### A crystal with a set linear thermal expansion coefficient at 300 K, sought among crystals that contain rhodium

Among 11 crystals that contain rhodium, we seek one with a linear thermal expansion coefficient at 300 K of 15.19 ×10⁻⁶/K (within 0.20 ×10⁻⁶/K). Candidates are calculated singly, with PET-OMAD-S in UPET 0.3.1, until one meets this.

The following table shows the bulk modulus of the candidates, as found in earlier calculations.

```
candidate   structure  bulk modulus (GPa)
LiAl2Rh       Heusler              116.14
ZrRh3      Cu3Au type              212.32
LaRh3B          Pm-3m              162.46
GaRh            P2_13              176.69
TaRh           P4/mmm              234.71
RhBi        NiAs type              126.14
LiIn2Rh       Heusler               97.79
AgRh3      Cu3Au type              230.72
CuRh3      Cu3Au type              247.24
YRh3B           Pm-3m              187.31
Sc2Al5Rh       I4/mmm              103.27
```

For crystals that contain rhodium, previous results indicate that the linear thermal expansion coefficient at 300 K is mostly smaller where the bulk modulus is higher. The search makes use of this when choosing the next crystal.

Starting with YRh3B, we obtain a linear thermal expansion coefficient at 300 K of 7.51 ×10⁻⁶/K. As the result lies below the target, the next choice is LiIn2Rh, with a lower bulk modulus of 97.79 GPa. It gives 15.08 ×10⁻⁶/K. That matches the target, 15.19 ×10⁻⁶/K, and the search ends here.